The question is at which biaxial strain in the (001) plane the strain normal to the plane of Ga2SbAs (P-4m2) reaches 1.566 %, within 0.200 %. Calculations with LDA in VASP provide the answer. Only the settings -2.4, -1.2, +1.2 and +2.4 % can be examined, as the runs are restricted to these values.

Starting at +1.2 %, the calculation gives -1.154 %. It is known that a crystal that is stretched in a plane usually gets thinner across it. As the result so far was too low, the search continued with -1.2 %, yielding 1.073 %. The previous step fell short of the target, so the setting was taken further, to -2.4 %, where the value is 2.146 %. The search thus closes without a match. The results at -2.4 % and -1.2 % lie on either side of the target of 1.566 %, with -1.2 % the nearer at 1.073 %, but neither is within the tolerance. Joining the two results by a straight line puts the target at approximately -1.8 %.